At which biaxial strain in the (100) plane does the band gap of ScAlN2 (Pna2_1) come to 2.084 eV, within 0.020 eV? Calculations with LDA in SIESTA 5.4.2 answer this. Before these calculations, the structures were relaxed with PBEsol. Calculations can be run only at the following settings: -2.25, -1.5, -0.75 and 0 %.

We start at 0 %, which gives 2.443 eV. The starting setting sat at the edge of what is available, and the value it produced is too high. That leaves only settings on one side. Running -1.5 % next gives 2.202 eV.

A straight line through the last two runs reaches the target at about -2.23 %. The nearest available setting is -2.25 %, which gives 2.082 eV. This meets the tolerance, and no further runs are needed.